## SrGeO3 (cubic perovskite): density against pressure

The workflow varies the pressure for SrGeO3 (cubic perovskite). It stops when the calculated density is within 0.030 g/cm³ of 6.461 g/cm³. All runs use MACE-MPA-0 in MACE. Only the settings 0, 5, 10 and 15 GPa are available for runs.

The search starts at 0 GPa. The result is 6.042 g/cm³. The value so far is too low. Since pressure raises the density, the next setting is taken from the side this points to. That setting is 5 GPa. It gives 6.221 g/cm³. The linear estimate through the two latest points is 11.7 GPa. Rounded to an available setting, this is 10 GPa. The calculation there gives 6.389 g/cm³. The direction was right, but the step was too small. A run at 15 GPa, further along, follows. The result is 6.547 g/cm³. The target of 6.461 g/cm³ lies between the results for 10 GPa and 15 GPa. These two settings are neighbours in the available range. Neither result is within the tolerance. The closest is 10 GPa, with 6.389 g/cm³. A straight line between the two results reaches the target at about 12.3 GPa.

All runs from this workflow are collected in the following table. They appear in the order of execution.

```
pressure (GPa)  density (g/cm³)
0                         6.042
5                         6.221
10                        6.389
15                        6.547
```